**Finding the biaxial strain in the (001) plane that gives AlGa2BN4 (P-42m) the wanted minimum direct gap**

At which biaxial strain in the (001) plane does the minimum direct gap of AlGa2BN4 (P-42m) reach 2.89 eV, within 0.01 eV? We answered this with calculations using PBEsol in VASP. The available runs are restricted to 0, +0.75, +1.5 and +2.25 %, and intermediate settings were not computed.

The search began at +0.75 %, where the value is 2.87 eV.
That falls short of the target. To learn which way to move, we ran a second calculation at 0 %, with a result of 2.90 eV.
This is within the tolerance, which ends the search after two runs.